Sought: the share of In replaced by Al at which the band gap of InCuO2 (R-3m) reaches 1.212 eV, within 0.080 eV. This is answered by calculations with PBE+D3 in CP2K. Structures were relaxed beforehand with PBEsol, not with the method used here. Runs are restricted to the settings 0, 33.3, 66.7 and 100 %.

A first run at 100 % gives 1.856 eV. An extreme setting was used first and produced a result above the target. Only one side of the range is left to search. 66.7 % gave 1.227 eV. The target is reached within the tolerance, and the search is stopped.